At which strain along [0001] under uniaxial stress does the minimum direct gap of BP (wurtzite) reach 2.039 eV, within 0.030 eV? Calculations with GFN1-xTB in tblite 0.8.0 answer this. Only the settings 0, +1, +2 and +3 % are available for calculation.

Starting at 0 %, we get 2.621 eV. No setting lies past the first one, and that first run gives a value that is too high. The search therefore turns to the remaining side and tries +2 %, which produces 2.309 eV. Fitting a straight line to the last two runs, we expect the target at about +3.7 %. The run at +3 %, the nearest setting, returns 2.021 eV. That is within the tolerance, so the search stops here.

For reference, the table gathers all of these runs in the order they happened.

```
strain (%)  minimum direct gap (eV)
0                             2.621
2                             2.309
3                             2.021
```